Adjusting biaxial strain in the (0001) plane to reach a target strain normal to the plane in Y2Sc3In2N7 (R3m)

The aim is to find the biaxial strain in the (0001) plane at which the strain normal to the plane of Y2Sc3In2N7 (R3m) reaches 0.284 %, within 0.060 %, using PET-OMat-S+D3(BJ) calculations in UPET. Runs are possible only at the following settings: -1, -0.5, +0.5 and +1 %.

The search begins at +0.5 %, which gives -0.276 %. The value so far is too low. Because a crystal that is stretched in a plane usually gets thinner across it, the next run uses -1 %, which gives 0.559 %. Next, -0.5 % is chosen as the setting nearest to -0.51 %, where a straight line through the last two runs meets the target. It gives 0.279 %. The search is complete after three runs, since the value meets the tolerance.